The question is which of 12 crystals of space group P2/m that contain nitrogen has a shear modulus of 99.42 GPa, within 3.00 GPa. I calculated the shear modulus for one candidate at a time, with PET-OMAD-S in UPET 0.3.1.

I looked up the formation energy for each candidate in earlier calculations. The table below lists them.

| candidate | formation energy (eV/atom) |
|---|---|
| ZrTi2N3 | −1.9110 |
| BaSrBrN | −1.3403 |
| HfTi7N8 | −1.9492 |
| HfTaNb2N4 | −1.3574 |
| YGa5N6 | −0.4005 |
| TiMo2N3 | −0.8291 |
| Zr2TiN3 | −1.9181 |
| Sc5InN6 | −1.7037 |
| YAlGa2N4 | −0.7483 |
| Zr2HfTiN4 | −1.9384 |
| NaScZn4N4 | −0.3946 |
| Y2ScAlN4 | −1.6352 |

Among crystals of space group P2/m that contain nitrogen, a higher formation energy mostly goes with a lower shear modulus. That is what earlier results show. It guided my choice here.

The search began with ZrTi2N3. That gives 146.96 GPa. Too high, so I picked HfTaNb2N4, whose formation energy is higher at −1.3574 eV/atom. Its result is 156.21 GPa. The rule of thumb doesn't hold for HfTaNb2N4. Its result moved away from the target, so formation energy is not the whole story. Since the value is too high, a higher formation energy is needed. YGa5N6, with −0.4005 eV/atom, gives 99.71 GPa. That settles it, after three runs in total.